This section finds the thickness of a film with (0001) faces that gives Li3Ga2 (R-3m) a density of states near the Fermi level of 0.41 states/eV per atom. The tolerance is 0.01 states/eV per atom. PBEsol calculations in GPAW are used. Only the settings 4.6, 9.2, 13.8 and 18.4 Å can be used.

The search begins at 18.4 Å, which gives 0.35 states/eV per atom. The first run was at an end of the available range, and the result came out too low. This leaves settings on one side only. The next choice is 13.8 Å, which gives 0.41 states/eV per atom. The value 0.41 states/eV per atom at 13.8 Å meets the target of 0.41 states/eV per atom. This took two runs.